Calculations with PET-MAD-S 1.6 in UPET are used to find the biaxial strain in the (11-20) plane at which the density of AuSn (NiAs type) comes to 11.33 g/cm³, to within 0.01 g/cm³. Calculations are available only at -1.6, -0.8, 0, +0.8 and +1.6 %.

The search begins at 0 %, where the result is 11.42 g/cm³.

So far the result is too high. It is known that stretching a crystal usually lowers its density. The search therefore moves to +0.8 %, and the result there is 11.33 g/cm³.

This satisfies the tolerance. The search therefore ends, having required two runs in total.